At what pressure does the minimum direct gap of SiGeO4 (P2_12_12) reach 3.92 eV, within 0.04 eV? Calculations with r2SCAN in VASP answer the question. A separate method, PBE, was used to relax the structures first. Runs were possible at a fixed set of values, namely 0, 2, 4 and 8 GPa.

A first run at 0 GPa returns 3.59 eV. The first result, from an end of the range, was too low. All remaining settings lie on one side of it. The next choice is 4 GPa. That run returns 3.81 eV. The last step went the right way, but not far enough. The next run goes further, to 8 GPa, and gives 4.01 eV. The target of 3.92 eV sits between two neighbouring settings, 4 GPa and 8 GPa. Both results stay outside the tolerance. So the search ends without a hit. The closest result belongs to 8 GPa: 4.01 eV. A straight line between the two points meets the target at about 6.2 GPa.